**Tuning ScGaS3 (P3m1) to a target band gap by way of the pressure**

Goal: find the pressure at which the band gap of ScGaS3 (P3m1) reaches 1.165 eV, within 0.006 eV. Calculations with LDA in FLEUR answer this. The crystal structures had been relaxed with PBE+D3(BJ) before these calculations. We can run at 0, 0.5, 1 and 1.5 GPa, nothing in between.

Run one is at 0 GPa and gives 1.088 eV. Since the first run was at the end of the range and already came out too low, the search can move in one direction only. 1 GPa gives 1.150 eV. The step helped but fell short. Continuing to 1.5 GPa gives 1.179 eV. Neither 1 GPa nor 1.5 GPa is within the tolerance, although 1.165 eV falls between their results and no available setting lies between them. Best: 1.5 GPa, 1.179 eV. Interpolating linearly gives about 1.26 GPa.

All runs above, in order of execution:

```json
[
  {"pressure (GPa)": 0, "band gap (eV)": 1.088},
  {"pressure (GPa)": 1, "band gap (eV)": 1.150},
  {"pressure (GPa)": 1.5, "band gap (eV)": 1.179}
]
```